Among 12 crystals of space group P3m1, which one has a density of 11.468 g/cm³ (within 0.300 g/cm³)? We compute candidates singly with PBEsol in VASP.

We start from the known mean atomic mass of all candidates:

```
candidate   mean atomic mass (u)
BaMg2AsP                   58.37
Ti3Al2W3C4                 66.43
VAlC2                      25.49
SiGe4Sn                    72.89
Cu4SiGeO8                  34.49
In2AsP                     83.88
Hf3Al2W3C4                 99.08
SrCdSnH2                   64.15
Ta3NbC2                   109.96
Co7Au2Sn3                  96.88
WSnC2                      81.64
YAlIn2N4                   50.19
```

To choose candidates, we use a trend from earlier results: among crystals of space group P3m1, a higher mean atomic mass mostly comes with a higher density.

First we compute Hf3Al2W3C4 and find a density of 12.255 g/cm³.

We need a lower mean atomic mass and take Co7Au2Sn3, with 96.88 u. It returns 11.413 g/cm³.

That matches the target 11.468 g/cm³ within the tolerance, and the search stops at this crystal after two runs.